Finding the share of Ba replaced by Sr that gives Ba3TiMoO8 (R3m) a chosen volume per atom

Question: at which share of Ba replaced by Sr does the volume per atom of Ba3TiMoO8 (R3m) reach 16.39 Å³, within 0.08 Å³? Calculations with PBEsol in VASP 6.6.1 answer it. The accessible settings are limited to 0, 33.3, 66.7 and 100 %.

The search starts at 66.7 %, which gives 15.42 Å³. This is too low, and one run does not show which way to go. A second run at 100 % gives 14.80 Å³.

A straight line through the last two runs reaches the target at about 15 %. The nearest available setting is 0 %, which gives 16.36 Å³. That is within the tolerance. The search stops here, after three runs.